We search for the biaxial strain in the (0001) plane that brings the density of MgPb2Se3 (P-3m1) to 6.89 g/cm³ within 0.02 g/cm³, using r2SCAN in GPAW. Runs are available at -2.4, -1.2, 0, +1.2 and +2.4 % and at no other setting.

We start at 0 % and obtain 7.07 g/cm³. It is known that stretching a crystal usually lowers its density. As the present result is too high, the search continues with +1.2 % and finds 6.98 g/cm³.

From the last two runs, a linear estimate puts the target at about +2.4 %. The run at +2.4 %, the nearest available setting, returns 6.90 g/cm³. This is within the tolerance, so the search ends.